### Search among crystals of three elements for a target longitudinal speed of sound

Candidates: 10 crystals of three elements. Target: a longitudinal speed of sound of 7.115 km/s, within 0.200 km/s. Method PET-OMat-S, code UPET, one candidate per run. Previously calculated volume per atom for each candidate:

| candidate | structure | volume per atom (Å³) |
|---|---|---|
| In2AuSb3 | Imm2 | 34.3 |
| ZrTiSi2 | Pmn2_1 | 16.4 |
| CoNiRu2 | P-6m2 | 12.4 |
| VMo3N2 | C2/m | 11.9 |
| HfTaSi | P3_212 | 17.8 |
| Pd4Si3Ge | P2_1 | 15.5 |
| Cr2CoPd | P4/mmm | 12.2 |
| CaPbBi2 | P4/mmm | 31.2 |
| SrGaAg2 | R-3m | 25.2 |
| Ag2RhIr | P3m1 | 15.8 |

Earlier results for crystals of three elements show that those with a larger volume per atom mostly have a lower longitudinal speed of sound. This guides the choice.

The first candidate is Ag2RhIr, with a calculated longitudinal speed of sound of 4.213 km/s. The result falls short of the target. Next is a crystal with a smaller volume per atom, VMo3N2 (11.9 Å³), which gives 7.139 km/s. This is the crystal sought, and the search ends.